**Finding the share of Si replaced by C at which Si (C2/m) reaches a target lattice parameter b**

Here the share of Si replaced by C is varied until the lattice parameter b of Si (C2/m) comes to 3.88 Å, allowing 0.07 Å either way. Each run is an r2SCAN calculation in VASP. The set of settings is fixed at 0, 12.5, 50, 75 and 100 %, and runs outside that set are not possible.

At 75 % the result is 2.89 Å. The value is below the target. With only one point the direction is unknown, so I tried 12.5 % next, which gives 3.64 Å.

That moved in the right direction but not far enough. Going further, to 0 %, gives 3.84 Å. That falls within the tolerance around the target, which ends the search.